We search for the biaxial strain in the (0001) plane that sets the density of CsBa2AsBr2 (P-6m2) to 4.123 g/cm³ within 0.009 g/cm³. Each run uses PBE in the unnamed code. Calculations are available only at -1.5, -0.75, 0, +0.75 and +1.5 %.

The initial setting is -0.75 %. It yields 4.265 g/cm³.

The current result is too high. It is known that stretching a crystal usually lowers its density. This points to +0.75 %, which yields 4.171 g/cm³.

A straight line through the last two runs reaches the target near +1.52 %. The nearest available setting is +1.5 %. It gives 4.125 g/cm³.

It matches 4.123 g/cm³ within the tolerance. The search ends after three runs.